Goal: find the pressure at which Si2N2O (Cmc2_1) has an effective electron mass of 0.524 mₑ (±0.004 mₑ). All runs used PBE+D3(BJ) in GPAW 26.7.0. The structures were relaxed with PBEsol beforehand. Runs are only available at 0, 4, 8 and 12 GPa.

A first run at 0 GPa gives 0.584 mₑ. The value from the first run, at the edge of the available settings, is too high. That leaves one direction only, and 4 GPa gives 0.559 mₑ. A linear estimate from the last two runs points to about 9.6 GPa, so I ran the nearest setting, 8 GPa: 0.522 mₑ. That is within the tolerance, so the search stops here.